For Mg2ZnO3 (P-3m1), the biaxial strain in the (0001) plane that gives a minimum direct gap of 5.157 eV, within 0.020 eV, is sought with HSE06@PBE calculations in GPAW. The structures used here were relaxed with LDA in advance. The search is limited to runs at -1.2, 0, +1.2 and +2.4 %.

Starting at 0 % gives 5.389 eV. This is above the target. To find the direction, a second run follows at -1.2 %, giving 5.488 eV. A straight line through the last two runs reaches the target at about +2.8 %. The nearest available setting, +2.4 %, gives 5.157 eV. The result lies within tolerance, and the search is complete after three runs.